## Matching a prescribed mean nearest-neighbour distance within a set of crystals of four elements

The question here is which of 10 crystals of four elements has a mean nearest-neighbour distance of 2.168 Å, within 0.020 Å. The mean nearest-neighbour distance is calculated for one candidate at a time with PBE+D3 in VASP 6.6.1. Each candidate's mean atomic mass is known in advance, as the following table shows.

| candidate | structure | mean atomic mass (u) |
|---|---|---|
| AlIn2SbN2 | Imm2 | 67.73 |
| Cs2Sn2Br3Cl3 | P-4m2 | 84.93 |
| BaLa2Cu2O6 | I4/mmm | 58.02 |
| Al3SbAsP | P3m1 | 51.43 |
| Cu2ZnSnS4 | Pmn2_1 | 54.93 |
| AlIn2SbP2 | Imm2 | 73.39 |
| AlIn2SbAs2 | Imm2 | 88.04 |
| AlIn7As6P2 | Pm | 83.89 |
| Ga3InSbAs3 | Cm | 83.81 |
| AlInCu2O4 | P-3m1 | 41.61 |

Earlier results for crystals of four elements show that those with a higher mean atomic mass mostly have a larger mean nearest-neighbour distance. This guides the choice among the candidates.

Starting with Ga3InSbAs3, the calculation gives 2.519 Å. The result is too high, so the next candidate should have a lower mean atomic mass: BaLa2Cu2O6, at 58.02 u, which gives 2.145 Å. Since the value is too low, a crystal with a higher mean atomic mass is chosen next. This is AlIn2SbN2, with 67.73 u, and it gives 2.172 Å. Here the tolerance is met, and this crystal is the one that was looked for.